Sought here is a crystal among 9 crystals of space group Fd-3m with a density of states near the Fermi level of 0.299 states/eV per atom, within 0.030 states/eV per atom. Values come from PBEsol in FLEUR, one candidate at a time. Relaxation of the structures had been done with r2SCAN ahead of these runs. For guidance, the known mean atomic mass of each candidate appears in the following table.

```
candidate	mean atomic mass (u)
TaW	182.4
ZnCu	64.5
ZnAg	86.6
Nb	92.9
LiZn	36.2
ZnCd	88.9
VW	117.4
LiIn	60.9
TiW	115.9
```

The choice is guided by earlier results for crystals of space group Fd-3m: where the mean atomic mass is higher, the density of states near the Fermi level is mostly higher too. With Nb as the starting point, the result is 1.037 states/eV per atom. Since the result exceeds the target, LiZn follows, with a lower mean atomic mass of 36.2 u, and yields 0.307 states/eV per atom. That matches the target of 0.299 states/eV per atom, so this is the crystal the search was looking for. Total: two runs.